We ask which of 15 films that contain bismuth has a surface energy of 0.25 J/m², within 0.03 J/m², and calculate the surface energy one candidate at a time with SevenNet-l3i5 in SevenNet. Earlier calculations give the mean nearest-neighbour distance of each candidate, as the table lists.

```
candidate        crystal structure    film  mean nearest-neighbour distance (Å)
GaBiTeO6(11-20)               P312   5.2 Å                                 1.92
Mn2BiSb(11-20)               P-6m2   4.2 Å                                 2.66
Al2GaBi3(010)                 Imm2  20.2 Å                                 2.77
Ba2TaBiO6(010)                C2/m  12.1 Å                                 2.15
NaBiO2(001)                   C2/c   9.6 Å                                 2.20
In5BiSb4(11-20)                R3m   7.0 Å                                 2.87
Bi4PClO4(010)                 C2/m   5.8 Å                                 2.33
RhBi(10-10)              NiAs type  10.9 Å                                 2.76
PbBi(110)                   P4/mmm   9.8 Å                                 3.32
InBi(100)                   P4/nmm   5.0 Å                                 3.20
Bi2SeO2(101)                I4/mmm   7.4 Å                                 2.35
AlBiO3(11-20)                  R3c   8.1 Å                                 1.93
Bi4Te3(11-20)                 R-3m   6.7 Å                                 2.99
Na3Bi(0001)               P6_3/mmc   4.8 Å                                 3.15
TiCoBi(110)           half-Heusler   6.3 Å                                 2.50
```

Among films that contain bismuth, a larger mean nearest-neighbour distance mostly goes with a lower surface energy, according to earlier results. The search uses this to pick the next candidate.

1. The first candidate is Mn2BiSb(11-20), and its surface energy comes out as 0.68 J/m².
2. Since the value lies above the target, we choose a larger mean nearest-neighbour distance and calculate InBi(100) (3.20 Å), which gives 0.25 J/m².

The search therefore ends with this crystal after two runs.